## Controlling the mean nearest-neighbour distance of TiWCN (R3m) through the pressure

To locate the pressure giving a mean nearest-neighbour distance of 2.0878 Å (within 0.0010 Å) for TiWCN (R3m), a series of PET-OMAD-S calculations was run in UPET. The grid of settings comprised 0, 3, 6 and 12 GPa only.

The initial setting was 0 GPa, giving 2.1147 Å. The run so far had given a value that was too high. The next setting, 3 GPa, was taken on the side indicated because pressure usually brings the atoms closer together. It yielded 2.1072 Å. A straight line through the last two runs reached the target at about 10.8 GPa. The nearest available setting was 12 GPa, which gave 2.0873 Å. This lay close enough to the target of 2.0878 Å, and the search stopped after three runs.